# Choosing the biaxial strain in the (0001) plane for Al2Ga3SbAs4 (R3m) to reach a set volume per atom

This search looks for the biaxial strain in the (0001) plane that brings the volume per atom of Al2Ga3SbAs4 (R3m) to 23.71 Å³, with a tolerance of 0.06 Å³, using PBEsol calculations run in VASP. The calculations are restricted to the following settings: -1.6, -0.8, 0, +0.8 and +1.6 %.

Starting at 0 %, we obtain 24.02 Å³. Because stretching a crystal usually gives it more volume, a result that is too high tells us which side of the range to try next. We therefore choose −1.6 % and obtain 23.46 Å³. Based on a linear estimate through the last two runs, the target should lie at about −0.89 %. At −0.8 %, the nearest available setting, the result is 23.74 Å³. The search is therefore complete after three runs.